A refractive index at 589 nm of 2.6, within 0.1, is sought among 11 crystals that contain indium. Candidates are calculated one after another with r2SCAN in VASP 6.6.1.

Earlier calculations provide the band gap of all candidates. They are collected in the table below.

<table>
<tr><th>candidate</th><th>structure</th><th>band gap (eV)</th></tr>
<tr><td>ZnIn2SnSb4</td><td>Pmm2</td><td>0.000</td></tr>
<tr><td>Al7InN8</td><td>P-3m1</td><td>4.425</td></tr>
<tr><td>InTe</td><td>rock salt</td><td>0.000</td></tr>
<tr><td>CuInS2</td><td>P-4m2</td><td>0.350</td></tr>
<tr><td>GaInSbAs</td><td>Pmm2</td><td>0.000</td></tr>
<tr><td>Ga3InS6</td><td>P1</td><td>2.276</td></tr>
<tr><td>InAgSe2</td><td>I-42d</td><td>0.372</td></tr>
<tr><td>InCuSe2</td><td>P-4m2</td><td>0.000</td></tr>
<tr><td>In6FeOs</td><td>Pmn2_1</td><td>0.451</td></tr>
<tr><td>In3SbAsP</td><td>Pm</td><td>0.000</td></tr>
<tr><td>GaInCu2S4</td><td>I-42m</td><td>0.608</td></tr>
</table>

For crystals that contain indium, earlier results link a larger band gap with a lower refractive index at 589 nm in most cases. The choice of the next candidate followed this rule.

The search starts with GaInCu2S4. The result is 2.9. This lies above the target. A larger band gap is needed. Ga3InS6 has 2.276 eV and gives 2.6. The crystal meets the condition. The search took two runs.